Search for the biaxial strain in the (001) plane that gives ScAl2InO6 (P2_1/c) the wanted in-plane stress

At which biaxial strain in the (001) plane does the in-plane stress of ScAl2InO6 (P2_1/c) reach 2.08 GPa, within 0.30 GPa? This was determined with r2SCAN calculations in the unnamed code. At -1, -0.5, +0.5 and +1 %, and at no other setting, runs could be performed.

The search begins at -0.5 %, where the result is -1.51 GPa. So far the result is too low, and more stretching needs more tensile stress. The search therefore moves to +0.5 %, where the value is 1.44 GPa. Still short of the target, the search continues further on at +1 %, where the result is 2.80 GPa. No available setting meets the target. Between the neighbouring settings +0.5 % and +1 % the results bracket 2.08 GPa, but both lie outside the tolerance. Linear interpolation gives about +0.74 % for the target, and the closest result is that of +0.5 %, at 1.44 GPa.